We have 10 crystals that contain scandium. We want one with a band gap of 2.7 eV, give or take 0.1 eV. Each candidate is calculated separately with PBEsol in GPAW. The next table shows one known value per candidate. It is the mean nearest-neighbour distance, taken from earlier calculations.

| candidate | mean nearest-neighbour distance (Å) |
|---|---|
| Sc2BeP2Te (P-6m2) | 2.36 |
| ScAlInN3 (Imm2) | 2.13 |
| ScTaO4 (Cmc2_1) | 1.95 |
| ScTaO4 (I-4m2) | 1.99 |
| ScCo3B2 (P6/mmm) | 2.16 |
| YSc3Cu4 (Im-3m) | 2.83 |
| Rb2ScAgCl6 (P4/mmm) | 2.69 |
| Sc4Te (P-42_1c) | 2.86 |
| ScCrGe2 (Cmcm) | 2.44 |
| ScTlSe2 (R-3m) | 2.83 |

We can use earlier results for crystals that contain scandium. In these, a larger mean nearest-neighbour distance usually comes with a smaller band gap. So the mean nearest-neighbour distance helps us choose.

The search starts at ScTlSe2. There the band gap is 0.3 eV. This falls short of the target. Next we look for a smaller mean nearest-neighbour distance. We take ScCo3B2, whose mean nearest-neighbour distance is 2.16 Å. It yields 0.0 eV. This step did not help. The result for ScCo3B2 went the wrong way. The mean nearest-neighbour distance is only a rough guide. So we keep searching. Since the last value is too low, the next candidate is ScTaO4 (Cmc2_1), with a smaller mean nearest-neighbour distance of 1.95 Å. We obtain 3.4 eV. A straight line through the last two results puts the target at a mean nearest-neighbour distance of about 1.99 Å. Of the remaining candidates, ScTaO4 (I-4m2) comes nearest (1.99 Å), and it gives 2.7 eV. That is a match. The crystal meets the target of 2.7 eV, and the search ends after four runs.